**Si3N4 (P6_3/m): choosing the share of Si replaced by Nb to reach a given gap between filled and empty levels**

This section determines the share of Si replaced by Nb at which Si3N4 (P6_3/m) has a gap between filled and empty levels of 1.646 eV, to within 0.100 eV, using HSE06 calculations in the unnamed plane-wave code. I could run the calculations only at the following settings: 0, 4.17, 8.33 and 16.67 %.

At 0 %, the first calculation yielded 5.790 eV.
Since the first result, taken at the outermost setting, was too high, only one direction was left to explore. The next run used 4.17 % and returned 1.974 eV.
The change was in the right direction but too small. A run at 8.33 % gave 1.603 eV.
This falls within the tolerance, and the search was complete.
Between the runs, the value of 1.646 eV would be met exactly at roughly 7.85 %.